At which pressure does the elastic constant C44 of ScB2 (P6/mmm) reach 249 GPa, to within 3 GPa? Calculations with PBEsol in VASP answer this. The available settings are 0, 5, 10, 15 and 20 GPa, and no others.

A first run is made at 15 GPa. It gives 236 GPa. This falls short, but a single run gives no direction. A second run, at 10 GPa, gives 223 GPa. Drawing a straight line through the last two results puts the target near 20.0 GPa. At 20 GPa, the nearest available, the value is 249 GPa. That meets the target of 249 GPa within the tolerance, so no further runs are needed.